ZnO (rock salt): thickness of a film with (001) faces required for a target mean nearest-neighbour distance

At which thickness of a film with (001) faces does the mean nearest-neighbour distance of ZnO (rock salt) come to 2.114 Å, within 0.001 Å? This is determined with PBEsol in GPAW. Runs exist for 4.3, 6.4, 8.5 and 10.7 Å and for no other setting.

We start at 10.7 Å, which gives 2.120 Å.

With the first run at an end of the range and its value too high, the remaining candidates all lie on one side. 6.4 Å comes next and yields 2.115 Å.

This is within tolerance of the target, and the search ends.